This search covers 13 crystals that contain aluminium. The target is a density of 3.26 g/cm³, within 0.20 g/cm³, and each candidate gets its own PBEsol run in VASP. We already have the mean atomic mass for each crystal, listed below.

| candidate | mean atomic mass (u) |
|---|---|
| Hf3Nb2Al3 (P6_3/mcm) | 100.3 |
| ScAl3N4 (Cm) | 22.7 |
| V3MnAl2B4 (Cm) | 30.5 |
| AlGa4Sb3As2 (R3m) | 82.1 |
| ScAlIn2N4 (R-3m) | 44.7 |
| Y2Al3N5 (I4/mmm) | 32.9 |
| Al6In (C2/m) | 39.5 |
| Ta2AlGa (Pmmm) | 114.7 |
| AlIn5As4N2 (Pmm2) | 77.4 |
| Ta3Al4Ni2 (C222) | 85.4 |
| TiTaAl2 (P4/mmm) | 70.7 |
| Al3Ga2Sb5 (Imm2) | 82.9 |
| AlIn3Bi4 (P3m1) | 150.9 |

For crystals that contain aluminium, those with a higher mean atomic mass mostly have a higher density. We use this to choose the next candidate. We calculate ScAlIn2N4 first and get 6.64 g/cm³. Since the result is too high, the next candidate has a lower mean atomic mass: ScAl3N4, at 22.7 u, giving 3.33 g/cm³. This crystal is the one we were looking for.